At what biaxial strain in the (001) plane does the density of NbTeF2 (P4/mmm) come to 4.811 g/cm³, within 0.020 g/cm³? Calculations with PBEsol in GPAW answer this. The computed data cover only the settings 0, +1.2, +2.4 and +3.6 %.

At +3.6 % the result is 4.599 g/cm³. The value so far is too low. Since stretching a crystal usually lowers its density, the next run uses +2.4 %, which gives 4.699 g/cm³. By a straight line through the two latest runs, the target lies at about +1.1 %, so +1.2 % is next, giving 4.802 g/cm³. The result matches the target of 4.811 g/cm³ within the tolerance, so the search ends after three runs.

The runs described above are listed below in the order performed.

| strain (%) | density (g/cm³) |
|---|---|
| 3.6 | 4.599 |
| 2.4 | 4.699 |
| 1.2 | 4.802 |